**Band gap of LaAsO4 (I4_1/amd) tuned by pressure**

The question was at which pressure the band gap of LaAsO4 (I4_1/amd) came to 4.08 eV, within 0.03 eV. This was answered by PBE+D3(BJ) calculations in SIESTA 5.4.2. The runs were limited to 0, 4, 8, 12 and 16 GPa. No other settings were possible.

First run at 0 GPa: 3.55 eV. The first run had used a setting at one end of the range, and its result was too low. Only settings on one side were left, so 8 GPa came next. It gave 3.86 eV. A straight line through the last two runs reached the target at about 13.7 GPa. The nearest available setting was 12 GPa, which gave 3.99 eV. The last two results, joined by a straight line, put the target near 14.8 GPa. The next run was at 16 GPa, the closest available, and gave 4.10 eV. This result was close enough to the target of 4.08 eV, within the tolerance, and the search was finished.